Let me now determine at which biaxial strain in the (10-10) plane the density of Ge (P6_3/mmc) equals 5.44 g/cm³ to within 0.01 g/cm³. I calculate it with PBEsol, running GPAW 26.7.0. For this question I work with the settings -2.4, -1.6, -0.8 and 0 % only, because those are the ones at which a run can be done.

The first run, at -1.6 %, gives 5.38 g/cm³.

Since the value is too low and stretching a crystal usually lowers its density, I shift to -2.4 %. The result there is 5.43 g/cm³.

This is near enough to 5.44 g/cm³, and the search is finished.